## Looking among crystals of two elements for a given density

To find a crystal with a density of 6.552 g/cm³, within 0.100 g/cm³, among 10 crystals of two elements, we calculate the density of the candidates one by one, with PBE in the unnamed plane-wave code. For every candidate we already have the mean atomic mass, and the table gives it.

```
candidate	mean atomic mass (u)
BeS2 (Pn-3m)	24.4
GaAs (Pmm2)	72.3
CdSe (Pm-3n)	95.7
Tl2F (P4/mmm)	142.6
Yb2I (P6/mmm)	157.7
NbP (WC type)	61.9
Al4Cu (F-43m)	34.3
AlN (Cm)	20.5
Al3N (P3m1)	23.7
GaP (C222)	50.3
```

We are guided by earlier results for crystals of two elements, in which those with a higher mean atomic mass mostly show a higher density. For Al3N, the first candidate, the density is 2.759 g/cm³. The result falls short of the target. Next comes Tl2F, with a higher mean atomic mass of 142.6 u, and it gives 5.391 g/cm³. We are below the target, so we move to a higher mean atomic mass and take Yb2I (157.7 u). The result is 6.579 g/cm³. With this crystal the target of 6.552 g/cm³ is met, and the search ends after three runs.